To identify a crystal with a minimum direct gap of 1.69 eV (tolerance 0.06 eV) among 16 crystals of space group P3m1, r2SCAN calculations were run in GPAW 26.7.0 for one candidate at a time. Before the properties were calculated, each structure had been relaxed at the PBE+D3(BJ) level. The table below lists the mean atomic mass, known in advance for each candidate.

```
candidate,mean atomic mass (u)
Ga3InTe2Se2,92.1
In4Se3S,91.0
Ga4TeSe2S,74.6
Al3Ga5Se8,66.3
W3MoTe2Se6,114.7
Ga4Se3S,68.5
Ga4In4Se7S,82.7
Zn3In2S6,56.2
In4TeSeS2,91.2
ScAuSe2,100.0
ScGaS3,42.2
Ga3InTeSe3,86.1
Al4Se3S,47.1
WSeS,98.3
WMo3TeS7,68.6
TiSnS4,49.1
```

Candidates were selected using the trend found earlier for crystals of space group P3m1: a higher mean atomic mass mostly came with a smaller minimum direct gap.

A first calculation for Ga3InTeSe3 yielded a minimum direct gap of 0.24 eV.

The result was too low, so a crystal with a lower mean atomic mass was chosen next: ScGaS3, with a mean atomic mass of 42.2 u. It gave 1.72 eV.

The search was concluded with ScGaS3, which yielded 1.72 eV after two runs.